Candidates: 9 films that contain aluminium. The ionisation energy of each is calculated in turn with PBEsol in Quantum ESPRESSO 7.5 until one reaches 5.44 eV within 0.09 eV. Candidate band gaps from earlier calculations are tabulated below.

| candidate | crystal structure | film | band gap (eV) |
|---|---|---|---|
| CaAlInO4(11-20) | R3m | 6.8 Å | 2.14 |
| Al2Ga3Sb4As(010) | Cm | 4.3 Å | 1.23 |
| Al2BN3(10-10) | – | 8 Å, B at the surface | 3.30 |
| Al4GaSb4P(11-20) | R3m | 8.5 Å | 0.70 |
| LiAlF4(110) | P-43m | 8.8 Å | 6.61 |
| TaAlO4(001) | C2/m | 12.3 Å | 3.88 |
| AlGaB2N4(010) | Cm | 5.7 Å | 2.49 |
| AlGa2Sb3(010) | Imm2 | 13.0 Å | 0.50 |
| Sc3Al2N5(110) | I4/mmm | 6.5 Å | 0.97 |

Among films that contain aluminium, band gap and ionisation energy mostly rise together in earlier results: a larger band gap goes with a higher ionisation energy. The search uses this.

Starting with Sc3Al2N5(110), the calculated ionisation energy is 3.67 eV. The last value is too low. Moving to a larger band gap, the next candidate is AlGaB2N4(010), with 2.49 eV. It gives 5.42 eV. This crystal satisfies the requirement, so no further candidates are checked. Total: two runs.